Which of 12 crystals that contain copper has a maximum zone-centre phonon frequency without LO shift of 210 cm⁻¹, within 20 cm⁻¹? We calculated the maximum zone-centre phonon frequency without LO shift one candidate at a time with SevenNet-0 in SevenNet.

Below, each candidate is shown with its known mean atomic mass.

```
candidate  structure  mean atomic mass (u)
K2GaCuCl6      Fm-3m                    42
Mg4CuS5       I4/mmm                    32
Co2CuSn      Heusler                    75
LaCdCuPd       F-43m                   105
MgCu3O4           Cm                    35
Cu4Ag5        I4/mmm                    88
CuRh         WC type                    83
Cu2PtRh         C2/m                   106
MgCuO2          P3m1                    30
NbCuO3           R3c                    41
NiCu2Ag         P4mm                    73
Ti2GaCuO6         R3                    32
```

Among crystals that contain copper, a higher mean atomic mass has mostly gone with a lower maximum zone-centre phonon frequency without LO shift in earlier results, and this guides which candidate to try. The search began with MgCuO2, with a result of 513 cm⁻¹. Since the result is too high, we chose NiCu2Ag, whose mean atomic mass is higher at 73 u, and obtained 243 cm⁻¹. The last two results, taken on a straight line, call for a mean atomic mass near 78 u, and the best match remaining, Co2CuSn with 75 u, gives 201 cm⁻¹. The result falls within the tolerance, so this is the crystal the search was looking for.